We are looking among 8 films that contain rubidium for one with an ionisation energy of 6.539 eV, to within 0.100 eV. Each candidate is calculated separately with HSE06@PBE in GPAW. Before these calculations, all structures had been relaxed with PBEsol.

Before starting, it helps to have the band gap of each candidate at hand. These values come from earlier calculations:

<table>
<tr><th>candidate</th><th>crystal structure</th><th>film</th><th>band gap (eV)</th></tr>
<tr><td>Rb2K3Bi5S10(11-20)</td><td>–</td><td>10 Å, Rb at the surface</td><td>1.865</td></tr>
<tr><td>RbCl(110)</td><td>CsCl type</td><td>16.5 Å</td><td>5.575</td></tr>
<tr><td>Cs2RbI3(110)</td><td>I4/mmm</td><td>15.1 Å</td><td>4.839</td></tr>
<tr><td>CsRbO2(100)</td><td>Imm2</td><td>8.4 Å</td><td>2.402</td></tr>
<tr><td>Rb3I2Br(110)</td><td>P4/mmm</td><td>6.0 Å</td><td>4.334</td></tr>
<tr><td>RbInS2(110)</td><td>I-42d</td><td>5.2 Å</td><td>3.655</td></tr>
<tr><td>RbC2N3(100)</td><td>Pbcm</td><td>8.6 Å</td><td>5.661</td></tr>
<tr><td>RbNaLi2O2(100)</td><td>Pmn2_1</td><td>3.4 Å</td><td>2.850</td></tr>
</table>

Among films that contain rubidium, a larger band gap mostly goes with a higher ionisation energy, according to earlier results. This tells us where to look first.

1. The first candidate is CsRbO2(100). Its ionisation energy comes out as 3.214 eV.
2. Too low. The next candidate is RbC2N3(100), with a larger band gap of 5.661 eV, and it gives 7.024 eV.
3. Fitting a straight line to the last two results gives an estimated band gap of 5.246 eV. RbCl(110), at 5.575 eV, is the best match left. It yields 6.489 eV.

This is within the tolerance, so the search ends with this crystal after three runs.